Question: which of 15 crystals of two elements reaches a c-axis product of resistivity and mean free path of 7.562 ×10⁻¹⁶ Ω m², within 0.600 ×10⁻¹⁶ Ω m²? Candidates are taken one by one and calculated with r2SCAN in the unnamed code. Here are the volumes per atom of all candidates, taken from earlier calculations.

```
candidate  structure  volume per atom (Å³)
RuB2        P6_3/mmc                 8.865
MoSb         WC type                19.740
CuPt          P4/mmm                13.473
CdSi2      CdI2 type                19.899
IrRu5            R32                13.608
NiCu3         P4/mmm                11.135
In2Co         P4/mmm                19.171
Pd2Mo         I4/mmm                15.086
PtRh3         I4/mmm                14.101
Hf2C       CdI2 type                16.459
CuW           P4/mmm                13.725
AuPt            R-3m                16.305
AlNi       CsCl type                11.739
Ag2Pt      CdI2 type                16.318
IrRu         WC type                13.851
```

Earlier results for crystals of two elements show that those with a larger volume per atom mostly have a larger c-axis product of resistivity and mean free path. This guides the choice of the next candidate.

For CuW, the first candidate, the result is 9.244 ×10⁻¹⁶ Ω m². Above the target. Next is CuPt, with a volume per atom of 13.473 Å³, which is smaller. The calculation gives 9.035 ×10⁻¹⁶ Ω m². Too high, so a smaller volume per atom is wanted next. AlNi, with 11.739 Å³, gives 7.346 ×10⁻¹⁶ Ω m². That matches the target 7.562 ×10⁻¹⁶ Ω m² within the tolerance, and the search ends after three runs.